# Finding the biaxial strain in the (110) plane that gives TiNbCo4 (F-43m) a target strain normal to the plane

We look for the biaxial strain in the (110) plane that brings the strain normal to the plane of TiNbCo4 (F-43m) to 2.4 %, with a tolerance of 0.2 %. Each run uses PBEsol in VASP 6.6.1. You can run the calculation only at -3, -1.5, +1.5 and +3 %.

A first calculation at +3 % gives -2.1 %. The current value is too low. From physics we know that a crystal that is stretched in a plane usually gets thinner across it, so -1.5 % is the sensible next choice. It yields 1.1 %. The last two runs, joined by a straight line, suggest about -3.3 %. The closest available choice is -3 %, and it yields 2.4 %. This lies within the tolerance, so the search stops.